## Screening of crystals of space group R-3 for a given minimum direct gap

Among 11 crystals of space group R-3, we searched for one with a minimum direct gap of 6.98 eV to within 0.20 eV. Each candidate was calculated in turn with LAK as implemented in VASP. The geometries come from an earlier relaxation with PBE. The table below gives the known mean atomic mass for each candidate.

```
candidate	mean atomic mass (u)
GaInO3	47
La2ZnNiO6	50
Al2O3	20
In2O3	56
RbAsF6	34
MgSiO3	20
Li8PbO6	24
Hf8O13	78
TaAg2SbO6	61
AgSbO3	56
TlSbO3	75
```

Among crystals of space group R-3, a higher mean atomic mass mostly goes with a smaller minimum direct gap, according to earlier results. We use this to guide the search.

The first calculation, for RbAsF6, gave 5.85 eV. Since the value was below the target, we chose a crystal with a lower mean atomic mass. The choice was Li8PbO6, at 24 u, which gave 3.06 eV. The value for Li8PbO6 moved away from the target, which the rule of thumb did not predict. Other factors besides the mean atomic mass are involved. To raise the result, the next candidate needed a lower mean atomic mass. Al2O3, with 20 u, gave 6.80 eV. It is therefore the crystal that was looked for. The search required three runs.